Finding the thickness of a film with (11-20) faces that gives NbN (WC type) a chosen work function

For NbN (WC type), the work function should reach 4.025 eV, within 0.005 eV. The thickness of a film with (11-20) faces needed is found with PBE in CP2K. Relaxation of the structures was done separately, with PBEsol. The choice is limited to 4.4, 5.9, 7.3 and 8.8 Å, since runs are possible only there.

The search starts at 4.4 Å, which gives 3.764 eV. Too low at the end of the range: the first run leaves only one side to search. Running 5.9 Å next gives 3.962 eV. Continuing in the same direction, a run at 8.8 Å gives 4.024 eV. That is close enough to 4.025 eV. The search needed three runs in all.